## The pressure required for a target density in Al3BSb4 (Pmm2)

A series of CHGNet 0.3.0 calculations with the chgnet package was used to identify the pressure at which the density of Al3BSb4 (Pmm2) comes to 5.15 g/cm³, within 0.03 g/cm³. Calculations are available only at the following settings: 0, 1.5, 3 and 4.5 GPa.

The first run, at 0 GPa, gives 4.64 g/cm³.

It is known that pressure raises the density. As the value so far was too low, the search moved to 3 GPa, where the result was 5.04 g/cm³.

Drawing a straight line through the two most recent runs gives an estimate of about 3.8 GPa. The nearest setting available is 4.5 GPa, which yields 5.21 g/cm³.

The search ends without a setting that meets the tolerance. The target of 5.15 g/cm³ falls between the results obtained at 3 GPa and 4.5 GPa, which are adjacent among the available settings. The nearest value, 5.21 g/cm³, belongs to 4.5 GPa. A straight line between the two results would reach the target at about 4.0 GPa.